At what biaxial strain in the (0001) plane does the density of states near the Fermi level of ZrVN2 (P-3m1) come to 0.54 states/eV per atom, within a tolerance of 0.01 states/eV per atom? Calculations with PBEsol in the unnamed plane-wave code are used to find out. For this question the available runs cover -4.5, -3, -1.5 and 0 % only.

A first calculation at 0 % returns 0.70 states/eV per atom. Too high at the extreme setting, so the next run moves inward. At −3 % the result is 0.60 states/eV per atom. Taking a straight line through the previous two runs, the target falls at about −4.8 %, and the closest setting that can be used, −4.5 %, produces 0.54 states/eV per atom. This result lies within the tolerance, and the search ends.